**The biaxial strain in the (0001) plane at which NaInO2 (R-3m) reaches a target band gap**

The question here is which biaxial strain in the (0001) plane sets the band gap of NaInO2 (R-3m) to 1.893 eV, within 0.010 eV, and we answer it with PBEsol calculations in FLEUR MaX-R8.1. Calculations are possible at 0, +1.2, +2.4 and +3.6 % and at no intermediate or further settings.

The first run, at +3.6 %, gives 1.742 eV.

A first result below the target at the outermost setting leaves only one direction open. The search therefore turns to +2.4 % and finds 1.893 eV.

The result meets the target within the tolerance, and the search stops after two runs.